Tuning the in-plane stress of KNbO3 (P4mm) through the biaxial strain in the (110) plane

For KNbO3 (P4mm), I determine with HSE06 calculations in VASP the biaxial strain in the (110) plane at which the in-plane stress comes to 2.064 GPa within 0.500 GPa. I could only run calculations at -2, -1, +1 and +2 %, so the answer is restricted to these settings.

The initial run at +2 % gives a value of 4.139 GPa. At this point my result was too high. It is known that more stretching needs more tensile stress, so the next setting I chose was −1 %, and it yielded −2.363 GPa. Drawing a straight line through the two most recent results, I place the target at about +1.0 %. The calculation at +1 %, the closest setting available, yields 2.190 GPa. This is close enough to 2.064 GPa to meet the tolerance, and I stopped there.